Finding a suitable maximum zone-centre phonon frequency without LO shift among crystals of three elements

Among 14 crystals of three elements, we search for one whose maximum zone-centre phonon frequency without LO shift equals 604.1 cm⁻¹ to within 20.0 cm⁻¹. Each candidate is calculated in turn with PET-OMat-S in UPET. We start from the mean atomic mass of the candidates, which is known and listed here.

| candidate | mean atomic mass (u) |
|---|---|
| AlB4P5 (Cm) | 22.5 |
| Ta6AlPt (P-4m2) | 163.5 |
| MgCuSb (half-Heusler) | 69.9 |
| LaAl3Ni (I4mm) | 55.7 |
| AgHgPd2 (C2/m) | 130.3 |
| CoNi2Pt (Cmmm) | 92.8 |
| MgRuP2 (R3m) | 46.8 |
| Ga2Ni3Sn2 (C2/m) | 79.0 |
| PbZrO3 (Amm2) | 69.3 |
| MnNi4Ge3 (Im-3m) | 63.4 |
| GaSbO4 (C2/m) | 42.6 |
| MgV2C2 (P4mm) | 30.0 |
| CoAg2Pb (Heusler) | 120.5 |
| Zn3Pt3Sn2 (P-6m2) | 127.3 |

Among crystals of three elements, a higher mean atomic mass has mostly gone together with a lower maximum zone-centre phonon frequency without LO shift in earlier results, and the search makes use of this. We begin with CoAg2Pb, for which the calculation gives 118.9 cm⁻¹. This is too low, so a crystal with a lower mean atomic mass is chosen next: MgV2C2, with a mean atomic mass of 30.0 u. It gives 615.8 cm⁻¹. This crystal is therefore the one being looked for, and the search stops.